# Screening films with (11-20) faces that contain carbon for a target work function

This search covers 13 films with (11-20) faces that contain carbon, and the aim is a work function of 3.607 eV within 0.060 eV. Candidates are calculated one by one with PBE in GPAW 26.7.0. Earlier calculations give the mean nearest-neighbour distance of each candidate, as listed below.

| candidate | crystal structure | film | mean nearest-neighbour distance (Å) |
|---|---|---|---|
| WSiC2(11-20) | P3m1 | 7.8 Å | 1.902 |
| Nb2C(11-20) | CdI2 type | 7.8 Å | 2.119 |
| Al2CS(11-20) | R-3m | 8.0 Å | 2.113 |
| Si2Ge3C3(11-20) | P3m1 | 4.9 Å | 1.904 |
| MoSi3C4(11-20) | P3m1 | 7.8 Å | 1.862 |
| TiNbAlC(11-20) | P-6m2 | 6.2 Å | 2.232 |
| NbVC(11-20) | P3m1 | 7.6 Å | 2.031 |
| ScTaC2(11-20) | R-3m | 6.4 Å | 2.105 |
| Si3SnC4(11-20) | P3m1 | 4.8 Å | 1.863 |
| HfNbC2(11-20) | R-3m | 9.7 Å | 2.176 |
| TaNbC2(11-20) | P-6m2 | 9.2 Å | 2.166 |
| WMoC(11-20) | R3m | 4.5 Å | 2.022 |
| SiGe4C3(11-20) | P3m1 | 8.4 Å | 1.950 |

Earlier results for films with (11-20) faces that contain carbon show that those with a larger mean nearest-neighbour distance mostly have a smaller work function, and this guides the choice.

Starting with TiNbAlC(11-20), the calculation gives 3.410 eV.

With the result too low, HfNbC2(11-20) is chosen for its smaller mean nearest-neighbour distance of 2.176 Å. It yields 3.625 eV.

Its value matches the target of 3.607 eV within the tolerance, so the search ends here.